The aim is to find the biaxial strain in the (0001) plane that brings the strain normal to the plane of Al2SbAs (P3m1) to 0.55 %, within a tolerance of 0.10 %. The calculations are carried out with PET-OMAD-S in UPET. No settings other than -2, -1, +1 and +2 % could be computed in this series.

The series began at -2 %, with a result of 1.01 %. Given that a crystal that is stretched in a plane usually gets thinner across it, a value that is too high indicates on which side the next setting should lie. Accordingly, -1 % was chosen and gave 0.53 %. The target is thus met within the tolerance, and the search concludes.